# Finding the pressure at which Zn3As2S2Cl8 (C2/m) reaches a target band gap

The task is to bring the band gap of Zn3As2S2Cl8 (C2/m) to 2.28 eV, within 0.01 eV, by changing the pressure. Each run is a PBEsol calculation in VASP. The available settings are 0, 1, 2 and 4 GPa. Runs at any other setting are not possible.

Our first calculation is at 0 GPa. It yields 2.40 eV. The first run already sat at an end of the range and came out too high. So the search can only move in one direction. We try 1 GPa next. It gives 2.37 eV.

The linear estimate from the last two runs is about 4.0 GPa. The closest setting we can use is 4 GPa. There the result is 2.28 eV. This meets the target. The search is over after three runs.